Which of the crystals that contain arsenic reaches a wanted volume per atom

The question is which of 13 crystals that contain arsenic reaches a volume per atom of 26.19 Å³, within 0.50 Å³. I compute the candidates one by one with vdW-DF-cx in SIESTA. For all candidates, the mean atomic mass is known in advance:

```
candidate,structure,mean atomic mass (u)
Cs2AgAsCl6,Fm-3m,66.13
Mg4ZnCdAs4,Pm,57.47
VGaAs2I2,Cm,87.38
As2Te3,C2/m,106.53
In4SbAs2P,R3m,95.23
GaInSbAs,Cm,95.31
Ga2In2AsP3,Amm2,67.12
Al4AsPN2,P-42m,30.23
Al2AsP,R3m,39.96
Y2AsPO8,I-4m2,34.31
Ga2In2SbAs3,P3m1,89.45
Tl3AsS3,R3m,112.03
Al4SbAs2P,R3m,51.31
```

My choice was guided by earlier results for crystals that contain arsenic. In these, a higher mean atomic mass mostly comes with a larger volume per atom.

Y2AsPO8 comes first, and its volume per atom is 12.61 Å³. Since the value is below the target, I choose As2Te3, whose mean atomic mass is higher at 106.53 u. Its result is 28.20 Å³. The last two results, joined by a straight line, suggest a mean atomic mass of about 97.22 u. I take GaInSbAs (95.31 u) as the nearest candidate left and get 29.26 Å³. Contrary to the rule of thumb, GaInSbAs took the value further from the target. The mean atomic mass clearly does not decide everything, and I go on. Since the value is above the target, I choose VGaAs2I2, whose mean atomic mass is lower at 87.38 u. Its result is 26.44 Å³. So this crystal is the one I was looking for, found after four runs.